Using r2SCAN in the unnamed code, we calculate the width of the top valence band of SiC (zinc blende) at several values of the isotropic strain until it reaches 5.13 eV, within 0.01 eV. Calculations are available only at -3, -2.5, -2, -1.5, -1, -0.5 and 0 %, so the answer has to be chosen from among these settings.

We begin at 0 % and obtain 4.82 eV. We started at one end of the available settings, and the value there is too low. Only the settings on the opposite side can help, so the next run uses -1.5 % and yields 4.99 eV. We are closer but not yet there, so the next run goes further, to -2 %, and gives 5.05 eV. A linear estimate based on the last two runs gives about -2.67 %. The nearest possible setting, -2.5 %, yields 5.11 eV. The value moved the right way but not far enough. A run further on, at -3 %, gives 5.17 eV. The target of 5.13 eV lies between the results for -3 % and -2.5 %, which are neighbouring settings, yet neither result is within the tolerance. The closer of the two is -2.5 %, with 5.11 eV, and a straight line between the two results reaches the target at about -2.67 %.